# Finding the biaxial strain in the (100) plane at which HfTi2NbSi4 (Pmmm) has the wanted strain normal to the plane

Using PBEsol in VASP 6.6.1, we search for the biaxial strain in the (100) plane that brings the strain normal to the plane of HfTi2NbSi4 (Pmmm) to 1.6 %, accepting any result within 0.2 %. The available settings are -1.6, -0.8, +0.8 and +1.6 %, and any answer must come from this list.

The first run, at -0.8 %, gives 0.8 %.

Our current value was too low. Physics helps here: a crystal that is stretched in a plane usually gets thinner across it. That fixes the side of the next setting, -1.6 %, and the run there gave 1.6 %.

This lies close enough to the target value of 1.6 %, so no further runs are needed.